### Finding a crystal with a chosen ionisation energy among films with (110) faces

Which of these 10 films with (110) faces has an ionisation energy of 6.4 eV, within 0.1 eV? I calculate the ionisation energy one candidate at a time, with r2SCAN+rVV10 in the unnamed code. From previous calculations, the candidates have the following mean nearest-neighbour distances:

```
candidate      crystal structure    film  mean nearest-neighbour distance (Å)
Co2As2O7(110)               C2/m   5.0 Å                                1.743
Mn2As2O7(110)               C2/m   5.2 Å                                1.753
NaGe2N3(110)              Cmc2_1  15.1 Å                                1.896
Pb7SeS6(110)                C2/m   8.3 Å                                2.711
SrGeF6(110)                Fm-3m   8.9 Å                                1.865
AlWO4(110)                  C2/m   4.8 Å                                1.829
LuVO4(110)              I4_1/amd  10.0 Å                                1.788
NiAsO4(110)               I4_1md  13.2 Å                                1.803
MgO(110)               rock salt  11.9 Å                                2.044
GaP(110)             zinc blende  15.6 Å                                2.338
```

I rely on a trend seen in earlier results for films with (110) faces: a larger mean nearest-neighbour distance usually means a lower ionisation energy. I start with AlWO4(110). Its ionisation energy comes out at 5.2 eV. That is below the target. Next is Co2As2O7(110), with a smaller mean nearest-neighbour distance of 1.743 Å. Result: 6.4 eV. This is the crystal I was looking for.